Out of 11 films that contain tin we seek one whose work function is 3.738 eV to within 0.070 eV, computing the work function for one candidate at a time with PBE in GPAW 26.7.0.

Earlier calculations give the mean nearest-neighbour distance for every candidate, as the following table shows.

```
candidate         crystal structure                     film  mean nearest-neighbour distance (Å)
CuPtSn2(010)                   Pnnm                   14.3 Å                               2.6671
GeSn(10-10)               NiAs type                    7.1 Å                               2.8766
Ti2SiSn(100)                 Pmn2_1                    7.6 Å                               2.6213
LaYAlGe2Sn(100)                   –  10 Å, La at the surface                               2.8975
AuSnBi(111)                       –   8 Å, Sn at the surface                               3.0257
InSn(010)                      C2/m                    8.5 Å                               3.0453
BaSn(001)                      Cmcm                    7.1 Å                               3.2960
CoSn(10-10)                  P6/mmm                    6.1 Å                               2.5435
Si2SnO6(001)                   C2/c                    7.7 Å                               1.6809
Lu3AuHg2Sn3(110)                  –   7 Å, Hg at the surface                               2.9015
CuAuSn2(001)                   Pnnm                    6.6 Å                               2.7130
```

Earlier results for films that contain tin show that those with a larger mean nearest-neighbour distance mostly have a smaller work function. This guides the choice of the next candidate. The first run is for CuAuSn2(001) and gives 4.440 eV. The value is too high, so the search turns to a larger mean nearest-neighbour distance: Lu3AuHg2Sn3(110), at 2.9015 Å, gives 4.239 eV. The value is too high. We move to a larger mean nearest-neighbour distance and take InSn(010) (3.0453 Å), which gives 3.775 eV. The deviation is within the tolerance. The crystal sought has therefore been found after three runs.